## Finding the share of Ga replaced by Al that gives GaInSeS (Pm) a chosen band gap

Let me now determine at which share of Ga replaced by Al the band gap of GaInSeS (Pm) equals 0.716 eV to within 0.020 eV. I calculate it with PBE+D3(BJ), running Quantum ESPRESSO. My calculations are limited to the following settings: 0, 25, 50, 75 and 100 %.

Starting at 100 %, I find 1.178 eV. My first run used a setting at one end of the range, and the value came out too high. That leaves settings on one side only, so I try 50 % next, which gives 0.998 eV.

That moved in the right direction, though not far enough. The next run is at 25 %, further on, and gives 0.782 eV. Right direction, too small a step. Moving on to 0 %, I find 0.707 eV. This is near enough to 0.716 eV, and the search is finished.